The question is which of 9 sheets that contain hydrogen has an ionisation energy of 4.682 eV, within 0.100 eV. I calculated the ionisation energy one candidate at a time with LDA in SIESTA 5.4.2. For each candidate, the band gap is known from earlier calculations and is shown below.

\begin{tabular}{lrr}
\hline
candidate & form & band gap (eV) \\
\hline
CdH2O2 & single layer & 2.366 \\
ZnH2O2 & single layer & 2.702 \\
CaH2O2 & single layer & 4.216 \\
MgB2H8 & single layer & 5.261 \\
Y2MgH8 & single layer & 2.475 \\
MgAl2H8 & 2 layers & 4.063 \\
MgH2O2 & single layer & 3.873 \\
LiHO & 2 layers & 4.393 \\
Si3H & 2 layers & 0.777 \\
\hline
\end{tabular}

In earlier results for sheets that contain hydrogen, the ones with a larger band gap mostly had a higher ionisation energy, which is what I used here. For ZnH2O2, my first candidate, the ionisation energy is 3.893 eV. To bring the value up, MgH2O2 is chosen for its larger band gap (3.873 eV). Result: 4.592 eV. So this crystal is the answer, after two runs.